# Finding the right share of Sn replaced by Zr for a chosen density in TiSn3S8 (R-3m)

The question here is which share of Sn replaced by Zr brings the density of TiSn3S8 (R-3m) to 4.06 g/cm³, within 0.02 g/cm³. We answer it with optB86b-vdW calculations in VASP. The possible settings are 0, 33.3, 66.7 and 100 %. Runs at other values are not an option.

The search opens at 100 %, with a result of 3.64 g/cm³. The opening run sat at one end of the range of settings, and its value was too low. With only one direction left to explore, we move to 33.3 %, which produces 3.90 g/cm³. This is closer, but not there yet. The next run goes further, to 0 %, and gives 4.06 g/cm³. With this result inside the tolerance, the search is complete after three runs.

Here is the full list of runs, set out in the order in which they were made.

| share replaced (%) | density (g/cm³) |
|---|---|
| 100 | 3.64 |
| 33.3 | 3.90 |
| 0 | 4.06 |